At what biaxial strain in the (001) plane does the density of Sc2HfGeO7 (Cm) come to 5.06 g/cm³, within 0.01 g/cm³? To find out, calculations were run with r2SCAN in VASP. Calculations are available only at the settings -1, 0, +1 and +2 %.

The first run, at -1 %, gives 5.11 g/cm³. At this stage the value was too high. It is known that stretching a crystal usually lowers its density. The search therefore turned to +1 %, and the result was 5.01 g/cm³. A linear estimate from the last two results places the target near 0.0 %. The closest setting that can be used is 0 %, and it yields 5.06 g/cm³. The result falls within the tolerance, which ends the search after three runs.